**Selecting among crystals of two elements by density of states near the Fermi level**

The question is which of 14 crystals of two elements has a density of states near the Fermi level of 0.70 states/eV per atom, within 0.04 states/eV per atom. The density of states near the Fermi level is calculated with LDA+SOC in GPAW, one candidate at a time. Structural relaxation preceded these calculations and used PBEsol.

For all candidates, the mean atomic mass is available beforehand:

| candidate | mean atomic mass (u) |
|---|---|
| TaB2 (P6/mmm) | 68 |
| HfC (rock salt) | 95 |
| ZrC (rock salt) | 52 |
| Be3In (P-6m2) | 35 |
| AuC6 (P6/mmm) | 38 |
| PdSi (Pmmn) | 67 |
| HfN (rock salt) | 96 |
| HfZn2 (cubic Laves) | 103 |
| HfV2 (cubic Laves) | 93 |
| RuSn2 (I4/mcm) | 113 |
| MgBe3 (P-6m2) | 13 |
| Cu2As (P4/nmm) | 67 |
| AgC6 (P6/mmm) | 26 |
| TiC (rock salt) | 30 |

The choice is guided by earlier results for crystals of two elements: in these, a higher mean atomic mass mostly comes with a higher density of states near the Fermi level. The search opens with HfN, at 0.30 states/eV per atom. The next candidate, RuSn2, has a higher mean atomic mass of 113 u, chosen because the last result was too low. Its result is 0.68 states/eV per atom. This crystal meets the target of 0.70 states/eV per atom, so the search ends after two runs.